## Setting the mean nearest-neighbour distance of Hf5NbC6 (C2/m) by adjusting the biaxial strain in the (001) plane

I want the biaxial strain in the (001) plane at which Hf5NbC6 (C2/m) has a mean nearest-neighbour distance of 2.281 Å, to within 0.002 Å. To find it, I run PBE calculations in VASP. The settings available to me are -2, -1, 0, +1 and +2 %, and nothing in between.

A first run at +2 % yields 2.316 Å. With the value too high, I use the fact that stretching a crystal usually moves its atoms apart and pick +1 % next. This gives 2.305 Å. From the last two points, a straight line gives roughly -1.2 %. The closest setting I can use is -1 %, and it gives 2.282 Å. I am now within the tolerance of the target and stop after three runs.